Finding the biaxial strain in the (0001) plane that gives LaCuO2 (R-3m) the wanted strain normal to the plane

The question for LaCuO2 (R-3m) is which biaxial strain in the (0001) plane puts its strain normal to the plane at -2.048 %, allowing 0.200 % either way. We find out with SCAN+rVV10 calculations in VASP. The settings available for the runs were -2.4, -1.2, +1.2 and +2.4 %, and no others.

Starting with -2.4 %, we get 1.772 %. The value so far is too high. Since a crystal that is stretched in a plane usually gets thinner across it, the next setting should lie on the side that corrects this, so we try -1.2 %, which gives 0.868 %. A straight line through the last two runs reaches the target at about +2.7 %. The nearest available setting is +2.4 %, which gives -1.916 %. Since the result now agrees with the target within the tolerance, no further runs are needed.

Below is the full list of runs from this part of the work, in chronological order.

| strain (%) | normal strain (%) |
|---|---|
| -2.4 | 1.772 |
| -1.2 | 0.868 |
| 2.4 | -1.916 |